The question was which of 13 crystals that contain nitrogen has an estimated Vickers hardness of 11.7 GPa, within 0.6 GPa. We calculated the estimated Vickers hardness for one candidate at a time with PBEsol in VASP.

Earlier calculations had given the mean nearest-neighbour distance for every candidate, as shown in the following table.

| candidate | structure | mean nearest-neighbour distance (Å) |
|---|---|---|
| AlIn2N3 | I-4m2 | 2.04 |
| Ga4As3N | P-43m | 2.20 |
| In2PN | R3m | 2.27 |
| Al5GaN6 | P31m | 1.90 |
| Al5GaAsPN4 | P3 | 1.98 |
| GaB2PN2 | I-4m2 | 1.77 |
| Si5SnN8 | I-4 | 1.76 |
| InAlN2 | I-42d | 1.96 |
| AlGaB2N4 | P3m1 | 1.67 |
| Al2GaInN4 | P-42m | 1.94 |
| Ga3AsPN | Imm2 | 2.21 |
| Al2GaBN4 | Pmm2 | 1.80 |
| Al2GaP2N | I-4m2 | 2.16 |

Earlier results had shown that, for crystals that contain nitrogen, the mean nearest-neighbour distance and estimated Vickers hardness mostly move in opposite directions, a larger mean nearest-neighbour distance going with a lower estimated Vickers hardness. This informed the choice.

A first calculation for Al5GaN6 gave 17.7 GPa. This was too high, so a crystal with a larger mean nearest-neighbour distance came next: AlIn2N3, whose mean nearest-neighbour distance is 2.04 Å. It gave 10.3 GPa. From a linear estimate through the last two results, the target lay near a mean nearest-neighbour distance of 2.01 Å. Of the candidates left, Al5GaAsPN4 came closest with 1.98 Å. It gave 10.7 GPa. Too low. The next candidate, Al2GaInN4, had a smaller mean nearest-neighbour distance of 1.94 Å and came out at 14.0 GPa. Following a straight line through the last two points, we aimed for a mean nearest-neighbour distance of about 1.97 Å. The nearest remaining crystal, InAlN2 at 1.96 Å, gave 12.5 GPa. The search was closed after five runs without finding a suitable crystal. To reach 11.7 GPa, the mean nearest-neighbour distance would have had to lie between 1.96 Å and 1.98 Å, going by the rule and the results obtained. The untried candidates all fell outside this range. The closest value recorded was 12.5 GPa, for InAlN2.